**Matching a wanted band gap within sheets that contain carbon**

We search 8 sheets that contain carbon for a band gap of 1.62 eV, within 0.07 eV, calculating one candidate after another with r2SCAN in GPAW 26.7.0.

Earlier calculations give the mean nearest-neighbour distance of each candidate. The table below lists them.

```
candidate	mean nearest-neighbour distance (Å)
BeSiCS	1.892
V3Ga2InGe3C3	2.260
AlBCO	1.707
BeSiSeC	1.940
Si5C3	1.854
GaBCO	1.767
InBCO	1.879
VInGeC	2.315
```

We can use what is known for sheets that contain carbon. In earlier results, those with a larger mean nearest-neighbour distance mostly had a smaller band gap, so that is how we pick.

For GaBCO, the first candidate, the band gap is 1.80 eV.

Above the target, so a larger mean nearest-neighbour distance is next: Si5C3 with 1.854 Å. Result: 1.66 eV.

So this crystal is the one we were looking for.